## Searching crystals of space group P-3m1 for a target band gap

Target: a band gap of 0.306 eV, tolerance 0.040 eV, among 8 crystals of space group P-3m1. The calculations use SCAN in VASP 6.6.1 and treat one candidate at a time. The geometries are those relaxed beforehand with r2SCAN+rVV10. Already known for each candidate is the mean atomic mass, listed here:

```
candidate  mean atomic mass (u)
HfPtS4                       84
Ge2As2Te5                   104
Ga2Sn2Te5                   113
TiPtS4                       62
NiH2O2                       19
PtWS4                        85
Ga2Pb2Te5                   132
Ga2Ge2Te5                   103
```

The choice follows a trend seen in earlier results for crystals of space group P-3m1. Those with a higher mean atomic mass mostly have a smaller band gap.

The first candidate is HfPtS4, with a band gap of 0.930 eV. The result exceeds the target. We move to a higher mean atomic mass and pick Ge2As2Te5 (104 u), which gives 0.290 eV. That is within the tolerance, so this crystal is the one sought. The search stops here.